The question is which of 15 crystals that contain germanium reaches a band gap of 1.93 eV, within 0.20 eV. Each candidate is calculated in turn, with r2SCAN in GPAW 26.7.0. These calculations start from structures relaxed with another method, LDA.

For every candidate, the mean atomic mass is known in advance. It is listed below.

| candidate | structure | mean atomic mass (u) |
|---|---|---|
| TiSiGe | C2/c | 49.53 |
| GeSn | zinc blende | 95.67 |
| HfGe2 | Cmcm | 107.92 |
| HfGe5N8 | R-3m | 46.69 |
| HfGeO4 | I-4m2 | 52.52 |
| GeO2 | P3_221 | 34.88 |
| Ge5SnN8 | R-3m | 42.42 |
| SiGeO4 | Cmmm | 27.45 |
| GeSnTe2 | Cm | 111.63 |
| Li8GeO6 | P6_3cm | 14.94 |
| WMoSi2Ge2 | C2/m | 80.20 |
| Sc2TiGeO6 | R3 | 30.64 |
| TiGeC2 | P6_3mc | 36.13 |
| ZrPtSiGe | Pmm2 | 96.75 |
| ZrCo6Si2Ge4 | P-6m2 | 60.89 |

Earlier results for crystals that contain germanium show a trend. Those with a higher mean atomic mass mostly have a smaller band gap. This guides the choice of candidates. SiGeO4 is calculated first. The band gap is 4.15 eV. Too high. So the next candidate has a higher mean atomic mass. This is ZrCo6Si2Ge4, at 60.89 u. Result: 0.00 eV. A straight line through the last two results puts the target at a mean atomic mass of about 45.34 u. Of the candidates left, HfGe5N8 comes nearest with 46.69 u, and it gives 1.55 eV. A linear estimate places the target near a mean atomic mass of 43.21 u. The next candidate is Ge5SnN8 (42.42 u), the closest of those remaining, with a result of 1.96 eV. It meets the target of 1.93 eV within the tolerance. The search stops after four runs.